We looked for the biaxial strain in the (001) plane that brings the volume per atom of HfTiN2 (C2/m) to 10.99 Å³ (tolerance 0.02 Å³), calculating with PBE in VASP. Calculations can only be run at the following settings: 0, +0.8, +1.6 and +2.4 %.

A first calculation at +2.4 % yields 11.11 Å³.

Because stretching a crystal usually gives it more volume, a result that is too high calls for a move towards +0.8 %. That run gives 10.88 Å³.

Drawing a straight line through the last two results suggests about +1.57 %. The nearest setting we can use is +1.6 %, giving 10.99 Å³.

That is within the tolerance of the target, so the search stops here.